Screening of crystals that contain silicon for a target mean nearest-neighbour distance

Which of 15 crystals that contain silicon has a mean nearest-neighbour distance of 2.671 Å within 0.010 Å? To answer this, candidates were calculated one after another using BEEF-vdW as implemented in VASP 6.6.1.

The mean atomic mass of each candidate is already known and is listed below.

| candidate | structure | mean atomic mass (u) |
|---|---|---|
| TiTaSi4 | F222 | 56.9 |
| TiWSi4 | F222 | 57.3 |
| HfTa3Si2 | Fmm2 | 129.6 |
| TiNbSi2Ge2 | F222 | 57.0 |
| LaSi2 | I4_1/amd | 65.0 |
| W4Si3Ge5 | Imm2 | 98.6 |
| TaSi3Ge4 | P-43m | 69.5 |
| MgAg2SiSe4 | I-42m | 73.0 |
| NiSi | rock salt | 43.4 |
| TiTa2Si6 | C222 | 64.3 |
| TiNb2Si6 | C222 | 44.7 |
| CdSiP2 | I-42d | 50.6 |
| Si3Sb4 | P6_3/m | 81.6 |
| Sr2SiGeO6 | Pmma | 37.2 |
| Si7Sn | R3m | 39.4 |

Among crystals that contain silicon, a higher mean atomic mass has in earlier results mostly gone with a larger mean nearest-neighbour distance. The selection of candidates was guided accordingly. For NiSi, taken first, the result is 2.376 Å. The value lies below the target. The next candidate, Si3Sb4, has a higher mean atomic mass of 81.6 u and yields 2.664 Å. Its value matches the target of 2.671 Å within the tolerance, so this is the crystal being looked for.